**How a crystal with a target effective hole mass is picked out from crystals of four elements**

The task is to find which of 11 crystals of four elements has an effective hole mass of 0.74 mₑ, within 0.02 mₑ. For this, the effective hole mass of one candidate after another is calculated with LDA, using VASP 6.6.1.

Earlier calculations have provided the minimum direct gap of all candidates. They are collected in the following table.

| candidate | structure | minimum direct gap (eV) |
|---|---|---|
| WMoSeS3 | Cm | 1.5 |
| AlInCu2Te4 | I-4 | 0.6 |
| Sc3AlInN5 | R3m | 1.5 |
| AlInAsP | Pm | 1.0 |
| Hf2AgIrSn2 | R3m | 1.2 |
| B3AsPN | P3m1 | 0.4 |
| ScInCdO4 | R3m | 1.3 |
| MgZn4SeS4 | R3m | 1.6 |
| Ca2ScTaO6 | P4/mmm | 1.9 |
| MgZn3Hg2Se6 | P31m | 0.5 |
| Ca2TaSbO6 | I4/m | 1.4 |

In earlier results for crystals of four elements, crystals with a larger minimum direct gap mostly showed a larger effective hole mass. Candidates are therefore picked with this trend in mind.

1. The calculation is first made for Hf2AgIrSn2, giving 0.42 mₑ.
2. This result is too low, so a crystal with a larger minimum direct gap is chosen next: WMoSeS3, whose minimum direct gap is 1.5 eV. It gives 0.74 mₑ.

Since the result is close enough to the target, 0.74 mₑ, this crystal is taken as the answer.